Using LDA in GPAW, we calculate the band gap of 9 crystals of space group Cmc2_1 in sequence until one reaches 0.57 eV within 0.04 eV. Prior relaxation of the structures used PBEsol. The following table gives the known mean atomic mass of every candidate.

```json
[
  {"candidate": "GePbO2", "mean atomic mass (u)": 78},
  {"candidate": "Ge2N2O", "mean atomic mass (u)": 38},
  {"candidate": "Ba2InSbTe5", "mean atomic mass (u)": 128},
  {"candidate": "MnS", "mean atomic mass (u)": 43},
  {"candidate": "Ba2InSbSe5", "mean atomic mass (u)": 101},
  {"candidate": "Ag5SbS4", "mean atomic mass (u)": 79},
  {"candidate": "BaCa2Bi2", "mean atomic mass (u)": 127},
  {"candidate": "Sc2AlN3", "mean atomic mass (u)": 26},
  {"candidate": "BaCa2As2", "mean atomic mass (u)": 73}
]
```

For crystals of space group Cmc2_1, a smaller band gap has mostly been found together with a higher mean atomic mass, and the selection relies on this. First, MnS is calculated, yielding 0.89 eV. Too high: the next candidate needs a higher mean atomic mass. BaCa2As2, at 73 u, yields 0.58 eV. The search ends with BaCa2As2, whose result of 0.58 eV matches 0.57 eV after two runs.